Search for the biaxial strain in its plane at which Tl4O3 (single layer) reaches a given electron affinity

Task: find the biaxial strain in its plane at which the electron affinity of Tl4O3 (single layer) reaches 3.573 eV, within 0.006 eV. Each run calculates the electron affinity with PBEsol in GPAW 26.7.0. Runs are possible only at -2, -1, 0, +1 and +2 %.

Run 1 at 0 %: 3.661 eV. This is too high, and one run does not show which way to go, so a second run is made at -1 %. It gives 3.623 eV. From a straight line through the last two results, the target lies near -2.3 %. At -2 %, the closest available setting, the result is 3.575 eV. This is within the tolerance, so the search ends.